Which of 11 crystals of space group P6_3mc has an elastic constant C12 of 26.2 GPa, within 1.0 GPa? To find out, the elastic constant C12 was calculated for one candidate after another with PET-MAD-S 1.6+D3(BJ) in UPET 0.3.1. For each of the candidates, the mean nearest-neighbour distance is known from previous calculations. These values are given below.

```
candidate	mean nearest-neighbour distance (Å)
CaAlPO	2.05
MoPBr	2.48
GaInS2	2.43
In2SeS	2.58
Ga2SeS	2.39
CaAlAsO	2.07
ZrSiC2	1.95
Ga2TeSe	2.50
Al2SeS	2.38
LaTeCl	3.02
GaInSe2	2.56
```

For crystals of space group P6_3mc, earlier results suggest that a larger mean nearest-neighbour distance usually goes with a lower elastic constant C12. This trend helped to decide which candidate to try next. The search started with Al2SeS, giving an elastic constant C12 of 30.7 GPa. As this is too high, a crystal with a larger mean nearest-neighbour distance was needed, and MoPBr, at 2.48 Å, gives 33.0 GPa. MoPBr gives a result further from the target, which goes against the rule of thumb and shows that the mean nearest-neighbour distance is not all that counts. The search continues below. Since the result is too high, I moved to In2SeS, whose mean nearest-neighbour distance is larger at 2.58 Å, and this gives 26.8 GPa. This is within the tolerance, so this crystal is the one that was being looked for.